**Picking a crystal by mean nearest-neighbour distance among crystals of two elements**

Among 16 crystals of two elements, I looked for one with a mean nearest-neighbour distance of 2.963 Å, give or take 0.040 Å. Each candidate was calculated separately with SevenNet-0 in SevenNet 0.13.0. The mean atomic mass is already known for every candidate:

| candidate | structure | mean atomic mass (u) |
|---|---|---|
| Mn2Mo | P6_3/mmc | 68.61 |
| NbZn3 | Cu3Au type | 72.26 |
| HfRh3 | Cu3Au type | 121.81 |
| WO3 | P4/nmm | 57.96 |
| LuF3 | P-3m1 | 57.99 |
| SiO2 | Fddd | 20.03 |
| Ti9Se2 | Pbam | 53.52 |
| CoSb2 | P2_1/c | 100.82 |
| Si3Ge | Cm | 39.22 |
| Si5C | P-6m2 | 25.41 |
| CoRh | P-3m1 | 80.92 |
| TaCo3 | Cu3Au type | 89.44 |
| CoCu3 | Cu3Au type | 62.39 |
| In4C3 | R-3m | 70.76 |
| YbSe | rock salt | 126.01 |
| Pd2Si | P6_3/mmc | 80.31 |

What helps here is that, in earlier results for crystals of two elements, a higher mean atomic mass has mostly come with a larger mean nearest-neighbour distance. So the mean atomic mass can guide which one to check.

First up: Ti9Se2, with a mean nearest-neighbour distance of 2.658 Å. Since the result is below the target, I picked a crystal with a higher mean atomic mass, Pd2Si with 80.31 u, and got 2.559 Å. Pd2Si went in the opposite direction to what the mean atomic mass suggested, so the mean atomic mass is only a rough guide. Since the result is below the target, I picked a crystal with a higher mean atomic mass, HfRh3 with 121.81 u, and got 2.797 Å. Too low means going to a higher mean atomic mass. For YbSe (mean atomic mass 126.01 u) the result is 2.958 Å. This one meets the target of 2.963 Å, so the search ends here after four runs.